### Exercise: the biaxial strain in the (001) plane that gives GaAs (zinc blende) a chosen band gap

Exercise: at which biaxial strain in the (001) plane does the band gap of GaAs (zinc blende) reach 0.77 eV, within 0.02 eV? Calculations with r2SCAN in VASP answer this. Only the settings -2, -1, 0, +1 and +2 % can be used for runs.

The first run, at −1 %, gives 0.99 eV.
This is too high, and one run cannot show which way to go, so a second run is made at 0 %. It gives 0.95 eV.
The last step went the right way but not far enough, so the next run is at +1 %, further on. It gives 0.78 eV.
This is within the tolerance, and the search stops here, after three runs.